We seek the biaxial strain in the (11-20) plane for which the in-plane stress of CrN (WC type) equals 15.243 GPa within 2.000 GPa. The calculations are done with PET-OMAD-S using UPET. Runs were possible only at the settings -2.4, -1.2, +1.2 and +2.4 %.

Run one is at +1.2 %, with a result of 8.476 GPa. The value obtained so far is too low. Since more stretching needs more tensile stress, the search moves to +2.4 %. This run gives 16.109 GPa. This value meets the target of 15.243 GPa within the tolerance. The search is complete. The exact target of 15.243 GPa would lie at roughly +2.26 %, by interpolation between the runs.